The aim is to find, among 10 crystals of space group P3, a crystal with a formation energy of -0.6204 eV/atom, accepted within 0.0800 eV/atom. Each candidate is calculated separately with r2SCAN, using GPAW. Each candidate's mean atomic mass is already known. The table below lists these values.

<table>
<tr><th>candidate</th><th>mean atomic mass (u)</th></tr>
<tr><td>Ta2VN3</td><td>75.8</td></tr>
<tr><td>Cd6Te4SeS</td><td>108.0</td></tr>
<tr><td>Zn6Te4SeS</td><td>84.5</td></tr>
<tr><td>Si3CO8</td><td>18.7</td></tr>
<tr><td>ZnSiCl6</td><td>38.3</td></tr>
<tr><td>Ta3Nb3CN2</td><td>95.7</td></tr>
<tr><td>Si3GeO8</td><td>23.7</td></tr>
<tr><td>Ta3Mo3C2N</td><td>96.5</td></tr>
<tr><td>Si3SnO8</td><td>27.6</td></tr>
<tr><td>Ta2Nb3VN6</td><td>64.6</td></tr>
</table>

For crystals of space group P3, earlier results indicate that the formation energy is mostly higher where the mean atomic mass is higher. The search uses this to decide which candidate to try.

Starting with ZnSiCl6, the calculated formation energy is -1.1036 eV/atom. To bring the value up, the next candidate should have a higher mean atomic mass. The choice is Ta2Nb3VN6, at 64.6 u, which gives -1.2946 eV/atom. Contrary to the rule of thumb, Ta2Nb3VN6 lies further from the target than the previous candidate. This shows that the mean atomic mass is not the only factor, and the search goes on. Because the value is too low, the search turns to Ta3Nb3CN2, which has a higher mean atomic mass (95.7 u). The calculation gives -0.9425 eV/atom. The result is below the target. The search therefore moves to a crystal with a higher mean atomic mass, Cd6Te4SeS (108.0 u), which gives -0.6180 eV/atom. That meets the target of -0.6204 eV/atom within the tolerance, and the search stops after four runs.